# The volume per atom of PtSnS4 (P2/m) as a function of biaxial strain in the (100) plane

For PtSnS4 (P2/m), we seek the biaxial strain in the (100) plane at which the volume per atom equals 19.92 Å³ within 0.01 Å³, using PBE+D3(BJ) calculations in VASP 6.6.1. For reference, the available settings are -1, -0.5, 0, +0.5 and +1 %, and no others.

At 0 %, the first calculation yields 20.03 Å³.

The value so far is too high. Since stretching a crystal usually gives it more volume, the next run moves to −1 %, which gives 19.93 Å³.

The result meets the target within the tolerance, which ends the search after two runs.